This search covers 12 point defects in crystals that contain carbon. The aim is a change in volume per atom of −1.830 %, with a tolerance of 0.300 %, and the change in volume per atom is computed with PBEsol in the unnamed code for one candidate at a time.

We start from the distance to the site's neighbours of each candidate, which earlier calculations provide:

| candidate | crystal structure | defect | mean distance to neighbours (Å) |
|---|---|---|---|
| Si3C2 | Cm | 4.17% B | 1.663 |
| HfTa4C5 | R-3m | N-doped, cell of 40 atoms | 2.268 |
| Hf2CrCN2 | P3m1 | 25% Pb | 2.765 |
| TiCrC2 | R-3m | Mo-doped, cell of 28 atoms | 2.104 |
| VC | rock salt | 6.25% Ti | 2.087 |
| HfC | rock salt | 3.7% F | 2.434 |
| Ti8C5 | R-3m | F-doped, cell of 26 atoms | 2.241 |
| Zr2W2C3 | R3m | P-doped, cell of 28 atoms | 2.425 |
| CuBC4N4 | P-43m | Pb-doped, cell of 40 atoms | 2.528 |
| TiTaNb2C4 | P4mm | V-doped, cell of 32 atoms | 2.159 |
| WMoSi2C4 | P3m1 | Al-doped, cell of 32 atoms | 1.995 |
| Y2CS | R-3m | P-doped, cell of 28 atoms | 2.686 |

Earlier results for point defects in crystals that contain carbon show that those with a larger distance to the site's neighbours mostly have a larger change in volume per atom. We use this to guide the choice of candidates.

We started with Pb-doped CuBC4N4, which gives 5.401 %. That is too high, so the next candidate should have a smaller distance to the site's neighbours. We chose Si3C2 with 4.17% B, whose distance to the site's neighbours is 1.663 Å, and it gives −1.932 %. This crystal is the one we were looking for, so the search stops here.